The density of AlCu3 (Pmmn) is to be brought to 7.274 g/cm³, within 0.006 g/cm³, by a suitable choice of biaxial strain in the (010) plane. The calculations use PET-OMat-S in UPET 0.3.1. Calculations can be run only at the settings -0.5, 0, +0.5 and +1 %, so the answer has to be taken from among these values.

A first run is made at −0.5 %. It gives 7.346 g/cm³. Here the value is too high, and stretching a crystal usually lowers its density. This points to +0.5 % as the next setting, which yields 7.274 g/cm³. This meets the target of 7.274 g/cm³ within the tolerance, and no further runs are needed.